**Finding the thickness of a film with (111) faces that gives Ir2P (antifluorite) the wanted work function**

The question is at which thickness of a film with (111) faces the work function of Ir2P (antifluorite) reaches 4.908 eV, within 0.005 eV. I answered it with PBE calculations in Quantum ESPRESSO 7.5. The calculations can only be done at 6.5, 9.7, 12.9 and 16.1 Å. Any answer has to come from that set.

I started at 9.7 Å and got 4.939 eV.

Too high. With only one point it isn't clear which way to move, so I tried 6.5 Å next and got 4.906 eV. That sits within the tolerance of the target, so no further runs are needed. Total: two runs.